Tuning the lattice parameter c of Hf3Te2 (I4/mmm) by share of Te replaced by S

To determine the share of Te replaced by S that gives Hf3Te2 (I4/mmm) a lattice parameter c of 18.4883 Å (within 0.0020 Å), I performed calculations with rVV10 in the unnamed code. The available data are limited to the settings 0, 5.56, 10 and 25 %.

The run at 0 %, with which I began, gives 18.5060 Å.

I began at one end of the range of settings, and the result there was too high. All remaining candidates lie on the opposite side, so the second run uses 10 %. It gives 18.4671 Å.

The straight line through the previous two results meets the target near 4.6 %. I chose 5.56 % as the closest setting and obtained 18.4894 Å.

The result falls within the tolerance, and three runs were enough to reach it.